Using PBE in VASP, we look for the thickness of a hydrogen-capped film with (110) faces at which the electron affinity of SiGe (zinc blende) equals 3.189 eV to within 0.030 eV. Keep in mind that calculations are available only at 4, 6, 7.9 and 9.9 Å, so the answer has to be one of these settings.

The first run, at 4 Å, gives 2.884 eV. A value that is too low at an extreme setting leaves only one direction open. Accordingly, 6 Å was examined next, and it gave 3.200 eV. The target is met within the tolerance, and the search is complete.